**The biaxial strain in the (100) plane at which ZnCu2GeS4 (Ama2) reaches a target mean nearest-neighbour distance**

This section searches for the biaxial strain in the (100) plane that brings the mean nearest-neighbour distance of ZnCu2GeS4 (Ama2) to 2.2525 Å, within 0.0006 Å. All runs use r2SCAN in VASP. Our runs are limited to the settings -1.5, -0.75, 0, +0.75 and +1.5 %.

The first run, at 0 %, gives 2.2568 Å. The current value is too high, and stretching a crystal usually moves its atoms apart. The next setting is therefore −0.75 %. It returns 2.2541 Å. We fit a straight line to the last two runs and find the target at roughly −1.19 %. Running at −1.5 %, the nearest available setting, gives 2.2527 Å. This meets the target of 2.2525 Å within the tolerance, and the search finishes after three runs.